Finding the pressure that gives Sr2HfPbO6 (Fm-3m) its wanted mean nearest-neighbour distance

For Sr2HfPbO6 (Fm-3m), we search for the pressure that brings the mean nearest-neighbour distance to 2.2089 Å, within 0.0010 Å. Each run uses PBEsol in VASP 6.6.1. Only the settings 0, 1.5, 3 and 4.5 GPa are available for a run, and the search stays within them.

We start at 4.5 GPa and obtain 2.2051 Å.

So far the value is too low. We know that pressure usually brings the atoms closer together. This points to 1.5 GPa as the next setting, and it yields 2.2177 Å.

A linear estimate gives about 3.6 GPa. Since 3 GPa is the nearest available setting, we run it and get 2.2113 Å.

The target of 2.2089 Å lies between the results for 3 GPa and 4.5 GPa, two neighbouring settings, but neither result falls within the tolerance. The closest is 3 GPa, with 2.2113 Å. A straight line between the two results reaches the target at about 3.6 GPa.